Using r2SCAN in VASP, I searched for the thickness of a film with (110) faces that brings the ionisation energy of MgSiAs2 (I-42d) to 5.50 eV, within 0.01 eV. I took the crystal structures as relaxed with PBEsol and did not relax them again. Runs can be done at 6.3, 8.4, 10.5 and 12.6 Å and at no other setting.

My first run was at 8.4 Å. It gave 5.41 eV. The value is too low, and one run alone does not show the direction. A second run at 6.3 Å gave 5.30 eV. This took the value further from the target. I went the other way, to 10.5 Å, and got 5.42 eV. The value moved the right way, not far enough. At 12.6 Å, further on, I got 5.49 eV. Since this lies within the tolerance, no further runs were needed. The search took four runs in total.

All runs mentioned so far are listed below in the order in which they were run.

```
thickness (Å)  ionisation energy (eV)
8.4                              5.41
6.3                              5.30
10.5                             5.42
12.6                             5.49
```